## Adjustment of the volume per atom of Ag (fcc) by variation of share of Ag replaced by Cu

At which share of Ag replaced by Cu does Ag (fcc) attain a volume per atom of 11.9 Å³, within 0.3 Å³? The question was addressed by a series of PBEsol calculations in the unnamed code. No settings other than 0, 25, 62.5, 75 and 100 % are accessible in the calculations.

An initial calculation at 0 % resulted in 16.6 Å³. The first run was made at the extreme end of the available settings, and its result was too high. Only settings on one side therefore remain, and 62.5 % was taken next. It gave 13.4 Å³. A straight line through the last two runs reaches the target at about 92 %. The nearest available setting, 100 %, gave 11.3 Å³. Since the target is bracketed by the runs at 62.5 % and 100 %, the next run was placed at 75 %, giving 12.7 Å³. It was found that 11.9 Å³ falls between the results for 75 % and 100 %, which are neighbouring settings, while neither result is within the tolerance. The search was therefore ended without a match. 100 % is the closest, at 11.3 Å³. A linear estimate places the target at about 89 %.

The following table collects every run described in this section, ordered as they were made.

<table>
<tr><th>share replaced (%)</th><th>volume per atom (Å³)</th></tr>
<tr><td>0</td><td>16.6</td></tr>
<tr><td>62.5</td><td>13.4</td></tr>
<tr><td>100</td><td>11.3</td></tr>
<tr><td>75</td><td>12.7</td></tr>
</table>